This search looks for the biaxial strain in the (001) plane that gives MgZnO2 (Cm) a mean nearest-neighbour distance of 1.9499 Å. The tolerance is 0.0008 Å. Each run uses PET-OMAD-S+D3(BJ) in UPET 0.3.1. The search is limited to -1.5, -0.75, 0, +0.75 and +1.5 %. Runs cannot be made at any other setting.

A first calculation at 0 % gives 1.9554 Å. The value so far is too high. It is known that stretching a crystal usually moves its atoms apart. The next setting is therefore -0.75 %. It gives 1.9514 Å. The change helped but was not enough. A run further on, at -1.5 %, gives 1.9472 Å. No available setting reaches 1.9499 Å within the tolerance. The target lies between the results of -1.5 % and -0.75 %, which are neighbours. Of these, -0.75 % is closer, at 1.9514 Å. The line joining the two results meets the target at about -1.02 %.